## Screening crystals of three elements for a wanted value of formation energy

Problem: which of 12 crystals of three elements has a formation energy of -0.85 eV/atom, within 0.10 eV/atom? I calculate the formation energy with PBEsol in ABINIT 10.8.3, one candidate at a time.

I start from the mean nearest-neighbour distances found in earlier calculations, listed here for each candidate.

\begin{tabular}{lrr}
\hline
candidate & structure & mean nearest-neighbour distance (Å) \\
\hline
InAlSb2 & P3m1 & 2.7077 \\
Al3GaO6 & R3 & 1.8715 \\
Pb3TeSe2 & P-3m1 & 3.0840 \\
GaIn2N3 & P3m1 & 2.0474 \\
AlInO3 & R32 & 1.9714 \\
TaNb2W & Heusler & 2.8041 \\
ZrCoBi & half-Heusler & 2.6599 \\
AlSbO4 & P3\_221 & 1.7789 \\
LiNbS3 & P4mm & 2.3273 \\
B3SbO6 & C2 & 1.4358 \\
Y2Hf2O7 & Fd-3m & 2.1073 \\
YGaN2 & P-4m2 & 2.0655 \\
\hline
\end{tabular}

In earlier results for crystals of three elements, the formation energy is mostly higher when the mean nearest-neighbour distance is larger. This tells me which candidate to try.

For Pb3TeSe2, my first candidate, I obtain -0.48 eV/atom.

The result is above the target. Next I try TaNb2W, whose mean nearest-neighbour distance is smaller (2.8041 Å), and obtain -0.02 eV/atom.

This is against the rule of thumb: TaNb2W lies further from the target. Other factors besides the mean nearest-neighbour distance matter, so I keep searching. To bring the value down I need a smaller mean nearest-neighbour distance, so I calculate LiNbS3 (2.3273 Å) and find -0.85 eV/atom.

This crystal meets the requirement, and the search ends.